We searched for the biaxial strain in the (111) plane that brought the strain normal to the plane of Ge (diamond) to -0.314 %, within 0.080 %, using Tersoff calculations in LAMMPS 22 Jul 2025. Runs could be carried out only at -2, -1, +1 and +2 %.

We started at -2 %, which gave 0.820 %. The next setting followed from physics: a crystal that is stretched in a plane usually gets thinner across it. As the value was too high, we ran +1 %, which gave -0.364 %. This was close enough to the target, and we stopped the search at that point. Interpolation between the runs placed the exact value of -0.314 % at about +0.87 %.